Setting the share of C replaced by N so that C (R-3m) has the required lattice parameter a

The lattice parameter a of C (R-3m) is to be brought to 2.4405 Å, within 0.0005 Å, by choosing the share of C replaced by N. Each run is an LDA calculation in CP2K 2026.2. Restrict the search to 0, 2, 3.12 and 6.25 %, since these are the only settings at which runs can be carried out.

The first run, at 0 %, gives 2.4451 Å. The first run, at the outermost setting, gave a value that is too high. With that, the search can only move in one direction. Next comes 3.12 %, with a result of 2.4404 Å. The result agrees with the target of 2.4405 Å within the tolerance, so no further runs are needed. By interpolation, the setting for exactly 2.4405 Å is about 3.05 %.